The density of states near the Fermi level of TiH2 (I4/mmm) was to be brought to 0.18 states/eV per atom, within 0.01 states/eV per atom, by choice of the share of Ti replaced by Hf. The runs used LDA in SIESTA 5.4.2. Only the settings 25, 50, 75 and 100 % were available for the runs.

At 25 %, the first run gave 0.42 states/eV per atom. With the first run already at the end of the available settings and its result too high, only one side was left to search. The run at 75 % followed and gave 0.26 states/eV per atom. The step had helped but fell short, and a run further on at 100 % gave 0.18 states/eV per atom. The value lay within the tolerance, which ended the search.